We run UPET 0.3.1 with PET-MAD-S 1.6 at several values of the biaxial strain in the (0001) plane until the volume per atom of HfZn3Ga3 (R-3m) lies within 0.020 Å³ of 17.689 Å³. Runs are possible only at -1.5, -1, -0.5 and 0 %, and the search therefore stays within this set.

At 0 %, the first calculation yields 17.819 Å³. So far the value is too high. We know that stretching a crystal usually gives it more volume. The next run therefore uses -1 % and returns 17.550 Å³. The last two runs define a line that meets the target at roughly -0.48 %. We take the nearest setting, -0.5 %, and get 17.685 Å³. The value falls within the tolerance. We stop the search.